The aim is to find the biaxial strain in the (001) plane at which GaInSbP (Pmm2) has a strain normal to the plane of 1.03 %, to within 0.20 %. I use PET-OMAD-S in UPET 0.3.1. Available settings: -2, -1, +1 and +2 %. Calculations at other settings are not possible.

At -2 %, the result is 2.12 %. My current result is too high, and a crystal that is stretched in a plane usually gets thinner across it. I therefore chose -1 % and obtained 1.04 %. This result lies within the tolerance of the target, and I stop after two runs.